The task is to find one of 8 crystals that contain magnesium whose band gap is 2.34 eV, within 0.10 eV. The band gap is obtained from calculations with LDA in VASP, made for a single candidate at a time. It should be said that the structures were not relaxed in these calculations but had been relaxed beforehand with r2SCAN.

Each candidate's mean atomic mass is known beforehand, as the following table shows.

```
candidate   structure  mean atomic mass (u)
Mg3CuO4         Pm-3m                 25.06
MgZn2Te2Se         Cm                 81.54
Mg2PtSn      P6_3/mmc                 90.60
MgCdPb2N4         I-4                 75.89
Mg8Te7Se         Pmm2                 72.91
MgCN2            R-3m                 16.08
MgIn2SnO6       P-6m2                 46.86
K3Mg2CdF9       P-3m1                 29.95
```

Earlier results for crystals that contain magnesium show that those with a higher mean atomic mass mostly have a smaller band gap. This guides the choice among the candidates.

1. We begin with MgCN2, for which the calculation gives 3.65 eV.
2. Since the result exceeds the target, we turn to a higher mean atomic mass and take MgIn2SnO6, with 46.86 u, which gives 0.00 eV.
3. On a linear estimate from the last two results, the target corresponds to a mean atomic mass of roughly 27.13 u. The closest remaining candidate is Mg3CuO4, at 25.06 u, which yields 0.00 eV.

With the value of 3.65 eV for MgCN2 as the nearest result, the search has reached its end. What has been computed so far, read together with the rule that shaped the search, requires a mean atomic mass between 16.08 u and 25.06 u. Among the candidates still untried, none has a mean atomic mass in that range.